For AlAgS2 (I-42d), we are looking for the biaxial strain in the (100) plane that gives a density of 3.915 g/cm³ within 0.006 g/cm³. Each run is an HSE06 calculation in VASP. Only -2, -1, 0, +1 and +2 % are open to us as settings for the runs.

We started at 0 % and got 3.870 g/cm³. So far the result is too low. Since stretching a crystal usually lowers its density, we moved to -1 % next, and that gave 3.898 g/cm³. Drawing a straight line through the last two results puts the target near -1.6 %. We ran the closest available setting, -2 %, and got 3.930 g/cm³. No setting meets the tolerance. The neighbours -2 % and -1 % bracket the target of 3.915 g/cm³, with -2 % nearer at 3.930 g/cm³. Drawing a straight line between their results, we would expect 3.915 g/cm³ at about -1.5 %.